Our goal here: a volume per atom of 25.762 Å³ for Mg2Bi (Amm2), within 0.020 Å³, by choosing the right biaxial strain in the (100) plane. All runs are done with PET-MAD-S 1.6 in UPET. Runs can only be done at the following settings: 0, +0.75, +1.5 and +2.25 %.

Our starting point is 0 %, with a result of 25.553 Å³. The result so far is too low. Since stretching a crystal usually gives it more volume, the next run uses +1.5 %, which gives 25.917 Å³. A straight line through the last two runs reaches the target at about +0.86 %. The nearest setting available is +0.75 %, which gives 25.761 Å³. This value is close enough to the target, and we stop after three runs.